The aim is to find the strain along [001] under uniaxial stress at which MnPd (CsCl type) has a uniaxial stress of -4.05 GPa, to within 0.30 GPa. Each run uses PBEsol in VASP 6.6.1. No setting other than -2, -1, +1 and +2 % is available for a run.

At -1 %, the starting point, the result is 2.00 GPa. The result lies above the target. To learn which way to move, a second run is made at +1 %. It gives -2.21 GPa. A straight line through the last two runs reaches the target at about +1.9 %. The nearest available setting is +2 %, which gives -3.89 GPa. This meets the tolerance. The search is complete.